Calculations with PBE in the unnamed code are used to determine the pressure at which the lattice parameter a of InCuAgSn (Pm) equals 5.6941 Å, within 0.0020 Å. Calculations are available only at the following settings: 0, 0.5, 1 and 2 GPa.

The first run, at 0 GPa, gives 5.7348 Å. It is known that pressure usually shortens the lattice parameters. As the value was too high, the search moved to 0.5 GPa, and the result was 5.7218 Å. From a straight line through the two latest runs, the target lies at about 1.57 GPa. The nearest setting available is 2 GPa. It gives 5.6929 Å. The result agrees with the target of 5.6941 Å within the tolerance, so no further runs were made.